# Crystals that contain lithium screened for a target minimum optical phonon frequency

Calculations with PBE+D3(BJ) (GPAW 26.7.0) were run on one candidate after the other to find which of 12 crystals that contain lithium has a minimum optical phonon frequency of 172.2 cm⁻¹, with a tolerance of 7.0 cm⁻¹.

For each candidate, the known mean atomic mass is given in the following table.

| candidate | mean atomic mass (u) |
|---|---|
| Li3Au (Fm-3m) | 54 |
| LiBiI4 (C2/m) | 121 |
| Li2Be2SeC (P4mm) | 20 |
| Li3SI (R3) | 36 |
| LiBiCl4 (C2/m) | 60 |
| Li5GaTeN2 (P4/mmm) | 29 |
| Li3Cd (Fm-3m) | 33 |
| Li3Hg (Fm-3m) | 55 |
| LiAlI4 (P-4m2) | 90 |
| BaLiBi (P-62m) | 118 |
| LiAl (Fd-3m) | 17 |
| LiSbSe2 (P4/nmm) | 72 |

Since, for crystals that contain lithium, a higher mean atomic mass has mostly been found together with a lower minimum optical phonon frequency, this trend served as a guide for the choice.

The first candidate is LiSbSe2, with a calculated minimum optical phonon frequency of 10.0 cm⁻¹.

Since the value falls short, a candidate with a lower mean atomic mass comes next. That is LiAl (17 u), which gives 289.7 cm⁻¹.

A straight line through the last two results puts the target at a mean atomic mass of about 40 u. Of the remaining candidates, Li3SI comes nearest (36 u) and gives 39.6 cm⁻¹.

Joining the last two results by a straight line gives an estimated mean atomic mass of about 26 u, and Li5GaTeN2, with 29 u, is the closest candidate left. Its result is 81.4 cm⁻¹.

Below target. Next is Li2Be2SeC, chosen for its lower mean atomic mass (20 u), with the result 176.3 cm⁻¹.

This matches 172.2 cm⁻¹ within the tolerance, and the search ends with this crystal.